The task is to find the biaxial strain in the (100) plane giving ReMoO6 (Cmmm) a mean nearest-neighbour distance of 1.886 Å, to within 0.001 Å. Runs are done with PBE in the unnamed code. At present, runs can be done only at -1.5, -0.75, 0, +0.75 and +1.5 %.

Run 1 at +1.5 % gives 1.897 Å. It is known that stretching a crystal usually moves its atoms apart. With the value too high, the next setting is 0 %, and it gives 1.886 Å. The result meets the target of 1.886 Å within tolerance, and the search is complete.